The exercise asked at which share of N replaced by C the lattice parameter b of AlGa2In3N6 (Cm) reached 3.389 Å, within 0.001 Å. Calculations with PET-OMat-S in UPET 0.3.1 were used to answer it. Only 0, 5.56, 8.33 and 16.67 % were open to calculation, so the answer had to be chosen from among these values.

We began at 16.67 % and obtained 3.391 Å.

With the first run at the end of the available range and its result too high, every remaining candidate lay on one side. We took 8.33 % next and obtained 3.389 Å. The result was close enough to 3.389 Å, within the tolerance, and the search stopped here.